This section determines the shear strain between [001] and [010] at which the minimum direct gap of Si5Ge7 (Cm) equals 0.81 eV to within 0.01 eV, using mBJ calculations in VASP. The crystal structures used here had previously been relaxed with PBEsol. Calculations can be carried out only at 0, +1.5, +3 and +4.5 %.

The search begins at 0 %, where the value is 0.83 eV. The search began at an extreme of the available settings. The value obtained there was too high, which leaves only settings on one side. Of these, +1.5 % is taken next and gives 0.78 eV. Between 0 % and +1.5 %, two neighbouring settings, the result passes through the target value of 0.81 eV, yet neither setting gives a result within the tolerance. 0 % is the closer of the two, with 0.83 eV. By linear interpolation, the target would be reached at about +0.6 %.